Target phonon-limited electron mobility at 300 K along the stress for MgAl2C2 (P-3m1): a search over strain along [11-20] under uniaxial stress

Using Quantum ESPRESSO with PBEsol, the search determines the strain along [11-20] under uniaxial stress at which the phonon-limited electron mobility at 300 K along the stress of MgAl2C2 (P-3m1) equals 318 cm²/(V s), within a tolerance of 5 cm²/(V s). Mobilities combine HSE06 bands (VASP) with GGA electron–phonon couplings (Quantum ESPRESSO). The available settings are -1, 0, +1 and +2 %, and runs at any other setting are not possible.

The first run, at 0 %, gives 230 cm²/(V s).
Because the result is too low and one run cannot tell which way to go, -1 % is tried as a second setting, giving 216 cm²/(V s).
The value moved away from the target, so the next run is made on the other side, at +2 %, giving 315 cm²/(V s).
This meets the target within the allowed tolerance, and the search ends with three runs in total.